**A hunt through crystals of space group P3m1 that contain lead for a given bulk modulus**

Which of 12 crystals of space group P3m1 that contain lead has a bulk modulus of 72 GPa, within 3 GPa? We calculate the bulk modulus for one candidate at a time, with SevenNet-l3i5 in SevenNet 0.13.0.

Earlier calculations give the mean nearest-neighbour distance of each candidate. The table lists them.

```json
[
  {"candidate": "Si7Ge4PbC4", "mean nearest-neighbour distance (Å)": 2.0824},
  {"candidate": "Pb3TeSeS", "mean nearest-neighbour distance (Å)": 3.0974},
  {"candidate": "Si2Sn3Pb3", "mean nearest-neighbour distance (Å)": 2.7713},
  {"candidate": "Zr2HfPb3O9", "mean nearest-neighbour distance (Å)": 2.1307},
  {"candidate": "GeSnPb2", "mean nearest-neighbour distance (Å)": 2.8084},
  {"candidate": "Si2SnPbC2", "mean nearest-neighbour distance (Å)": 2.1379},
  {"candidate": "Si5SnPbC5", "mean nearest-neighbour distance (Å)": 1.9912},
  {"candidate": "Ge3Sn4Pb", "mean nearest-neighbour distance (Å)": 2.7064},
  {"candidate": "Si3Pb4C", "mean nearest-neighbour distance (Å)": 2.5063},
  {"candidate": "K2Pb2CS", "mean nearest-neighbour distance (Å)": 2.7553},
  {"candidate": "GeSnPbC", "mean nearest-neighbour distance (Å)": 2.4028},
  {"candidate": "Si11Pb", "mean nearest-neighbour distance (Å)": 2.4055}
]
```

The choice follows a trend seen in earlier results for crystals of space group P3m1 that contain lead. In these crystals, the bulk modulus mostly falls as the mean nearest-neighbour distance rises. A larger mean nearest-neighbour distance usually means a lower bulk modulus. We start with Ge3Sn4Pb. The result is 46 GPa. That falls short. Next is Si11Pb, whose mean nearest-neighbour distance is smaller at 2.4055 Å. The calculation yields 71 GPa. The result is within the tolerance of the target value. This crystal is the answer.